Calculations with rVV10 in the unnamed plane-wave code are used to identify which of 12 crystals that contain boron reaches a formation energy of −0.2595 eV/atom, within 0.0500 eV/atom. The candidates are treated one at a time. The table below gives the known mean atomic mass of every candidate.

```
candidate  structure  mean atomic mass (u)
ScB3N4         P-6m2                  16.7
AlB3N4          Imm2                  14.4
ScB3N4          Imm2                  16.7
AlBP2           C2/m                  24.9
InB3N4          Imm2                  25.4
B3SbN4          Amm2                  26.3
AlBN2           Pmma                  16.5
BN          wurtzite                  12.4
MnBN2          P-6m2                  23.4
AlBSbN          P3m1                  43.4
Ga2B2AsN3       Pmm2                  34.8
ScB2N3          C2/m                  18.1
```

For crystals that contain boron, earlier work suggests a general tendency: where the mean atomic mass is higher, the formation energy is mostly higher as well. The search makes use of this.

For Ga2B2AsN3, the first crystal examined, the result is 0.0522 eV/atom.

With the value above the target, B3SbN4 is chosen for its lower mean atomic mass of 26.3 u. Its result is −0.1021 eV/atom.

A linear estimate from the last two results gives a mean atomic mass of about 17.6 u. ScB2N3 is nearest among those left. Its mean atomic mass is 18.1 u, and it gives −1.0217 eV/atom.

The target should lie near a mean atomic mass of 24.9 u, by a straight line through the last two results. AlBP2 has 24.9 u, the nearest value left. The calculation gives −0.2375 eV/atom.

The result identifies this crystal as the one sought, which concludes the search.